The question is: what share of Nb replaced by Ta brings the density of Nb2AsP (Cm) to 8.232 g/cm³, to within 0.200 g/cm³? The calculations use PET-MAD-S 1.6 in UPET. Runs can be done at 0, 25, 50, 75 and 100 %, and at no other setting.

Starting at 50 %, the calculation gives 9.469 g/cm³. This is too high. One run does not show which direction to go, so a second run is made at 100 %. It gives 11.770 g/cm³. A linear estimate from the last two runs puts the target near 23 %. We use the closest available setting, 25 %. It gives 8.339 g/cm³. This is within the tolerance, so the search ends.